**Candidate crystals of space group P-6m2 for a prescribed minimum direct gap**

Out of 14 crystals of space group P-6m2, one is sought whose minimum direct gap equals 1.045 eV within 0.100 eV. The minimum direct gap is computed candidate by candidate with GLLB-SC in GPAW 26.7.0. The atomic positions and cell shapes had been optimised with PBE+D3(BJ) in advance.

The mean atomic mass is already known for every candidate. The table below lists it.

```
candidate	mean atomic mass (u)
InTe	121.21
WTeSe	130.14
Ga2SeS	62.62
WMoSe4	99.28
WSeS	98.29
W2Se3S	106.11
WMoTe4	131.70
MoSeS	68.99
AlBN2	16.45
In2SeS	85.17
GaTe	98.66
Al2SeS	41.25
WMo3S8	60.68
WMoSe2S2	83.64
```

Earlier work on crystals of space group P-6m2 links the mean atomic mass to the minimum direct gap inversely. Where the mean atomic mass is higher, the minimum direct gap mostly falls. This guides the selection.

The search starts with WMo3S8, which gives 1.886 eV. The target lies below this value. The next crystal should have a higher mean atomic mass, and WMoSe2S2, at 83.64 u, is chosen. Its result is 0.872 eV. The result is below the target. Moving to a lower mean atomic mass leads to MoSeS, whose mean atomic mass is 68.99 u. The calculation gives 1.109 eV. It meets the target of 1.045 eV within the tolerance. The search ends after three runs.